We have 11 crystals that contain strontium and want one whose band gap is 3.8 eV, give or take 0.1 eV. We calculate the band gap for one candidate after another with PBE in VASP. Earlier calculations already give the formation energy of each candidate, so we list them here.

\begin{tabular}{lr}
\hline
candidate & formation energy (eV/atom) \\
\hline
Rb2SrPbBr6 (P2\_1/c) & -1.736 \\
Sr2NCl (R-3m) & -1.439 \\
BaSrCuTeO2 (P4/mmm) & -1.712 \\
SrCoCO2 (P4/mmm) & -0.650 \\
BaSrHfSnO6 (P4\_2/m) & -2.814 \\
SrAl2SnO6 (Imm2) & -2.484 \\
SrAl3Ga (Cmme) & -0.272 \\
SrTi2SnO6 (Fm-3m) & -2.687 \\
SrSbBr (Fmmm) & -1.187 \\
NaSrLaTeO6 (F-43m) & -2.178 \\
Ba3SrBiSb (Pmmm) & -0.825 \\
\hline
\end{tabular}

If we look at earlier results for crystals that contain strontium, a higher formation energy mostly comes with a smaller band gap. We choose the next candidate with that in mind.

We try Ba3SrBiSb first and find 0.0 eV.

That is too low, so we pick a crystal with a lower formation energy: SrTi2SnO6, at −2.687 eV/atom, which gives 1.5 eV.

Since we're below the target, we try BaSrHfSnO6, with its lower formation energy of −2.814 eV/atom. It gives 3.8 eV.

That is the one we want, so we stop the search after three runs.